The minimum direct gap of 11 sheets that contain sulfur is computed candidate by candidate at the r2SCAN+D3(BJ) level in VASP until a value of 1.962 eV within 0.050 eV is obtained. Below, the candidates are given with the mean nearest-neighbour distance known from earlier calculations.

| candidate | form | mean nearest-neighbour distance (Å) |
|---|---|---|
| PtSeS | 3 layers | 2.4381 |
| PtSn2S6 | 2 layers | 2.4636 |
| WMo3Se7S | single layer | 2.4949 |
| HfSn3S8 | 2 layers | 2.5552 |
| SiSeS | single layer | 2.3681 |
| WMo3S8 | 2 layers | 2.3998 |
| GaIn3Se2S2 | single layer | 2.4926 |
| HfPtSe2S2 | single layer | 2.4701 |
| Ga2In2SeS3 | single layer | 2.3876 |
| GaInS3 | single layer | 2.3287 |
| Hf2TeSe2S | single layer | 2.6329 |

For sheets that contain sulfur, it is known from earlier results that the minimum direct gap is mostly smaller where the mean nearest-neighbour distance is larger. This relation is applied when candidates are chosen.

1. Calculation of the first candidate, Ga2In2SeS3, gives 2.486 eV.
2. The result lies above the target, and the next candidate is therefore PtSn2S6, whose mean nearest-neighbour distance is larger at 2.4636 Å. A value of 1.982 eV is obtained.

The target of 1.962 eV is thus met by this crystal, and no further candidates were examined.